This search asks which of 12 crystals of space group P-62m has a maximum zone-centre phonon frequency without LO shift of 231.6 cm⁻¹, within 20.0 cm⁻¹. We calculate the maximum zone-centre phonon frequency without LO shift with PBE in the unnamed plane-wave code, one candidate at a time.

The following table lists the mean nearest-neighbour distance for each candidate, taken from earlier calculations.

| candidate | mean nearest-neighbour distance (Å) |
|---|---|
| CaInAs | 3.050 |
| LiMgP | 2.563 |
| ZrHf5N6 | 2.271 |
| ZrTa2N3 | 2.156 |
| MgCuP | 2.496 |
| MgAuP | 2.600 |
| CaAgAs | 2.846 |
| CaLiAs | 2.839 |
| Rb5NaSe3 | 3.185 |
| Ni6Sn2P | 2.343 |
| MgAgP | 2.637 |
| CaZrAg2Pb2 | 2.963 |

Earlier results for crystals of space group P-62m show that those with a larger mean nearest-neighbour distance mostly have a lower maximum zone-centre phonon frequency without LO shift. This guides the choice among the candidates.

We start with MgAuP, whose maximum zone-centre phonon frequency without LO shift comes out as 302.7 cm⁻¹.

The result exceeds the target. We pick MgAgP, with a larger mean nearest-neighbour distance of 2.637 Å, and obtain 286.6 cm⁻¹.

Since the value is too high, we move to a larger mean nearest-neighbour distance and calculate CaLiAs (2.839 Å), which yields 365.8 cm⁻¹.

With CaLiAs, the value moves away from the target, which shows that the mean nearest-neighbour distance is not the only factor at work. Since the value is too high, we move to a larger mean nearest-neighbour distance and calculate CaInAs (3.050 Å), which yields 153.6 cm⁻¹.

A straight line through the last two results puts the target at a mean nearest-neighbour distance of about 2.972 Å. Among the remaining candidates, CaZrAg2Pb2 comes nearest (2.963 Å), and it gives 202.8 cm⁻¹.

The last two results, joined by a straight line, point to a mean nearest-neighbour distance of about 2.912 Å. Of the candidates left, CaAgAs lies closest with 2.846 Å. It gives 225.7 cm⁻¹.

That matches the target of 231.6 cm⁻¹ within the tolerance, and the search ends after six runs.